Calculations with PBE in SIESTA were used to determine at which biaxial strain in the (001) plane the mean nearest-neighbour distance of ZnCu2 (I4/mmm) came to 2.5240 Å, within 0.0006 Å. The calculations were restricted to the settings -1, 0, +1 and +2 %, and no other values were accessible.

A first run was made at 0 % and gave 2.5268 Å. The value so far was too high. Since stretching a crystal usually moves its atoms apart, the next run used -1 %, which gave 2.5243 Å. That value was close enough to 2.5240 Å, and no further runs were made. In total the search took two runs.